# Screening crystals that contain tantalum by mean nearest-neighbour distance

The task: find one of 12 crystals that contain tantalum whose mean nearest-neighbour distance is 1.857 Å, within 0.030 Å. We calculate candidates one by one with r2SCAN in the unnamed plane-wave code. For all candidates the mean atomic mass is known in advance. Here it is:

```
candidate           mean atomic mass (u)
LaTa2AgO7 (I-4m2)                     66
ScTaVAlO8 (I-4)                       36
Ta4AlC3 (P6_3/mmc)                    98
TaVSi (P4/nmm)                        87
TaMo2 (P-3m1)                        124
TaSi2 (I4/mmm)                        79
Ta3Mo3CN5 (P2)                        76
Ta4W3 (R-3m)                         182
Ti5TaO10 (Amm2)                       36
TaW2CN2 (P-6m2)                       98
Ta5W (Cmmm)                          181
Ti2TaNbN4 (Cmmm)                      53
```

The choice follows a trend from earlier results for crystals that contain tantalum: a higher mean atomic mass mostly comes with a larger mean nearest-neighbour distance.

The first candidate is Ti2TaNbN4. Its mean nearest-neighbour distance comes out as 2.150 Å.

Too high. ScTaVAlO8 has a lower mean atomic mass, 36 u. Its result is 1.843 Å.

This is the crystal we are looking for, so the search ends.